I looked for a crystal among 10 crystals of three elements whose band gap is 2.472 eV, allowing 0.100 eV either way, using r2SCAN in GPAW on one candidate at a time.

Earlier calculations give the following mean nearest-neighbour distance for the candidates:

| candidate | structure | mean nearest-neighbour distance (Å) |
|---|---|---|
| CaZn2O3 | P3m1 | 2.00 |
| InCu6Bi | Pmm2 | 2.59 |
| InCuAg2 | Pmn2_1 | 2.82 |
| SiGeO4 | P-42_1m | 1.79 |
| WMo2C3 | P-6m2 | 2.19 |
| NaAlTe2 | I-42d | 2.75 |
| ZnCdO2 | P-4m2 | 2.03 |
| SiGe5N8 | F-43m | 1.88 |
| TaNbAl6 | P4/nmm | 2.71 |
| YCuO2 | R-3m | 1.94 |

Earlier results for crystals of three elements show that those with a larger mean nearest-neighbour distance mostly have a smaller band gap. I use this to guide the choice.

The first run, on SiGeO4, gives 3.874 eV.

That is too high, so I take a crystal with a larger mean nearest-neighbour distance: ZnCdO2, with 2.03 Å. It gives 0.341 eV.

Going by a straight line through the last two results, the target lies near a mean nearest-neighbour distance of 1.89 Å. The closest remaining candidate is SiGe5N8, at 1.88 Å, which gives 2.485 eV.

The result is close enough to 2.472 eV, which makes this the crystal I was after.